### Screening of crystals that contain tungsten for a target band gap

Target: a band gap of 1.83 eV, within 0.08 eV, among 12 crystals that contain tungsten. Each candidate is calculated separately with HSE03 in VASP 6.6.1. The calculations used structures previously relaxed with rev-vdW-DF2.

For all candidates the mean atomic mass is available in advance, as listed below.

```
candidate,mean atomic mass (u)
WMo3Se7S (P3m1),88.05
HfWO5 (Pmc2_1),63.19
WMo3Te6S2 (Pm),108.45
Nb2WMoS8 (Pmm2),60.17
WSn3Se5S3 (P3m1),85.92
WMo3Te5Se3 (P3m1),112.22
TiWO5 (Pmc2_1),44.53
ZrWO5 (Pmc2_1),50.72
WSnO5 (Pmc2_1),54.65
WS2 (P6_3/mmc),82.65
WSn3SeS7 (P3m1),70.28
WMo3Te6SeS (Pm),112.36
```

Earlier results for crystals that contain tungsten show that those with a higher mean atomic mass mostly have a smaller band gap. This guides the choice of candidates. Run 1: TiWO5, band gap 2.11 eV. This is too high, so a crystal with a higher mean atomic mass is next: ZrWO5, with a mean atomic mass of 50.72 u. It gives 1.91 eV. This meets the target within the tolerance, and the search among the crystals ends here.